## Setting the strain along [0001] under uniaxial stress for a given volume per atom of AlCu2Ag2 (R3m)

This page records a search for the strain along [0001] under uniaxial stress that gives AlCu2Ag2 (R3m) a volume per atom of 14.502 Å³, within 0.010 Å³. All runs were made with PBEsol in VASP 6.6.1. The runs are restricted to 0, +1.2, +2.4 and +3.6 %.

A first run at +3.6 % gives 14.605 Å³. Because stretching a crystal usually gives it more volume, a value that is too high indicates on which side the next setting should lie. The setting +1.2 % was taken and yielded 14.458 Å³. A straight line through the last two runs reaches the target at about +1.9 %. The nearest available setting, +2.4 %, gives 14.528 Å³. Between the neighbouring settings +1.2 % and +2.4 % the target of 14.502 Å³ is crossed, yet neither result falls within the tolerance. The best result, 14.528 Å³, was obtained at +2.4 %. If a straight line is drawn between the two results, 14.502 Å³ is reached at about +2.0 %.